## Searching crystals of three elements for a given Debye temperature

Which of 11 crystals of three elements has a Debye temperature of 259 K, within 10 K? Candidates are calculated one at a time, using PET-OMat-S+D3(BJ) in UPET.

Each candidate has a mean nearest-neighbour distance from earlier calculations. These are listed below.

```
candidate         mean nearest-neighbour distance (Å)
GaIn2Sb3 (P3m1)                                2.7448
SiGeSn2 (R3m)                                  2.6169
MgPbP2 (I-42d)                                 2.5465
GaIn3Sb4 (P-43m)                               2.7403
In2IBr (C2/m)                                  3.1398
Hf3Si3N8 (Imm2)                                1.8134
GaAlSb2 (R3m)                                  2.6580
ScInN2 (C2)                                    2.2507
YInN2 (I4_1/amd)                               2.3140
Ga2SbAs (P3m1)                                 2.5292
NaLi5Sb2 (P3m1)                                2.7126
```

For crystals of three elements, mean nearest-neighbour distance and Debye temperature tend to move in opposite directions. Earlier results show a larger mean nearest-neighbour distance mostly paired with a lower Debye temperature. This steers the choice. The first candidate is ScInN2. Its Debye temperature comes out at 597 K. The result exceeds the target. So the search moves to a larger mean nearest-neighbour distance, picking In2IBr (3.1398 Å). The result is 125 K. Linear estimate for the mean nearest-neighbour distance: about 2.8874 Å. Nearest remaining candidate: GaIn2Sb3, at 2.7448 Å. Result: 194 K. Fitting a straight line to the last two points gives a mean nearest-neighbour distance of about 2.3727 Å. YInN2, at 2.3140 Å, is the nearest match left. It yields 513 K. The linear estimate calls for a mean nearest-neighbour distance near 2.6570 Å. The closest remaining candidate is GaAlSb2, with 2.6580 Å. The result is 264 K. This is the crystal sought. The search ends after five runs.